### Which pressure gives the wanted volume per atom for H3C4S2NO (P-1)

The volume per atom of H3C4S2NO (P-1) should come to 11.1 Å³, within 0.1 Å³. The question is which pressure achieves this. Runs with SevenNet-l3i5+D3(BJ) in SevenNet 0.13.0 are used to find out. Settings are fixed in advance. They are 0, 0.5, 1 and 1.5 GPa, and runs are possible at these only.

The search starts at 0.5 GPa. The result is 11.9 Å³. So far the result is too high. Since pressure lowers the volume per atom, the search moves to 1.5 GPa. That run gives 11.1 Å³. The run at 1.5 GPa gives 11.1 Å³. That meets the target of 11.1 Å³. The search took two runs.